To identify a crystal with a formation energy of −0.4376 eV/atom (tolerance 0.0600 eV/atom) among 13 crystals that contain aluminium, candidates were calculated sequentially with PBE in VASP.

Values of volume per atom for each candidate, from earlier calculations, are listed below.

```
candidate	structure	volume per atom (Å³)
TiAl3Co4	Im-3m	11.96
HfAlCo	Amm2	15.19
AlGa2Sb3	Cc	30.07
Al4W4Bi3Sb	Imm2	18.52
GaAl3N4	Cm	10.91
Al3SbP2	Cc	23.56
Zn3AlGa2Tl3O12	Cm	12.60
Al3GaAs2P2	Fmm2	22.18
AlGaIn4As5P	Cm	27.00
Ti3Al2W3C4	P-3m1	12.40
Al2Sb4As3P3	P3m1	31.37
AlBSbAs	P3m1	21.13
Sc2Al3GaIn2O12	R3	10.56
```

Earlier results show that formation energies of crystals that contain aluminium mostly rise with their volumes per atom. The choice of candidates follows this.

The first candidate is Zn3AlGa2Tl3O12. Its formation energy comes out as −1.4215 eV/atom.

Too low. Moving to a larger volume per atom, the next run is Al3GaAs2P2 (volume per atom 22.18 Å³), with a result of −0.5060 eV/atom.

Fitting a straight line to the last two points, the target corresponds to a volume per atom near 22.90 Å³. Al3SbP2, at 23.56 Å³, is the nearest candidate left and yields −0.4354 eV/atom.

This crystal is the one sought, and the search ends.